## Tuning the volume per atom of Al8CoNi7 (Pmmm) by biaxial strain in the (001) plane

Task: find the biaxial strain in the (001) plane at which the volume per atom of Al8CoNi7 (Pmmm) reaches 12.09 Å³, within 0.01 Å³. Calculations with PBE in VASP 6.6.1 answer this. The available settings are -1, -0.5, 0, +0.5 and +1 %, and nothing in between can be run.

Run one: 0 %, giving 12.05 Å³.

Current value: too low. It is known that stretching a crystal usually gives it more volume. Accordingly, +0.5 % comes next and gives 12.09 Å³.

Here the search ends, since the result is within the tolerance.